Which of the crystals of space group Pmmm that contain oxygen has the Young's modulus we want

Let's search 10 crystals of space group Pmmm that contain oxygen for one whose Young's modulus comes to 256.40 GPa, within 4.00 GPa, calculating one candidate at a time with PBEsol in the unnamed code. We can write down the formation energy for each candidate, since earlier calculations already give it:

```json
[
  {"candidate": "MgZnCu2O4", "formation energy (eV/atom)": -1.277},
  {"candidate": "BaSrTiNbO6", "formation energy (eV/atom)": -3.106},
  {"candidate": "MgZnCdSnO4", "formation energy (eV/atom)": -1.340},
  {"candidate": "TiGeO4", "formation energy (eV/atom)": -2.423},
  {"candidate": "Sr2MnInO5F", "formation energy (eV/atom)": -2.300},
  {"candidate": "Zr3NbO8", "formation energy (eV/atom)": -3.193},
  {"candidate": "TiSnO4", "formation energy (eV/atom)": -2.389},
  {"candidate": "BaSrHfTiO6", "formation energy (eV/atom)": -3.307},
  {"candidate": "Sr2ScMnO5F", "formation energy (eV/atom)": -2.887},
  {"candidate": "Ti2GeSnO8", "formation energy (eV/atom)": -2.391}
]
```

Because earlier results for crystals of space group Pmmm that contain oxygen show a higher formation energy mostly paired with a lower Young's modulus, the formation energy guides which candidate to try.

Our first calculation is for MgZnCu2O4, which comes to 176.32 GPa. The result lies below the target. The next candidate therefore has a lower formation energy, namely TiSnO4 at -2.389 eV/atom, and gives 255.77 GPa. So this is the crystal we were looking for.